Which share of Sn replaced by Bi brings the distance to the site's neighbours of SnSe (rock salt) to 3.0099 Å, within 0.0007 Å? Calculations with r2SCAN, carried out in VASP 6.6.1, settle this. Only the settings 0, 6.25, 12.5 and 25 % can be computed.

The first run, at 12.5 %, gives 3.0233 Å.

The value exceeds the target. To learn the direction, we try 6.25 %, which gives 3.0115 Å.

The target is still ahead. The next setting, 0 %, gives 3.0098 Å.

This value is close enough to the target of 3.0099 Å. No further run is needed.

An interpolation between the runs places the exact value of 3.0099 Å near 0.37 %.

The table below lists all runs described above in the order in which they were made.

| share replaced (%) | mean distance to neighbours (Å) |
|---|---|
| 12.5 | 3.0233 |
| 6.25 | 3.0115 |
| 0 | 3.0098 |